### Finding the isotropic strain at which Mg2Ge (antifluorite) reaches a given energy above the undeformed crystal

Using PBE in the unnamed plane-wave code, we search for the isotropic strain at which the energy above the undeformed crystal of Mg2Ge (antifluorite) lies within 6 meV/atom of 121 meV/atom. Runs are available only at -5.76, -3.12, -1.25 and −0.76 %, and no intermediate settings may be used.

At −1.25 %, the starting point, the result is 5 meV/atom. At this stage the value is too low. It is known that the energy rises as the crystal is deformed further, and so the setting −3.12 % should bring the value closer to the target. The run gives 33 meV/atom. The last step went the right way but not far enough, so we continue further to −5.76 %. This gives 123 meV/atom. This falls within the tolerance, and with it the search ends after three runs in all.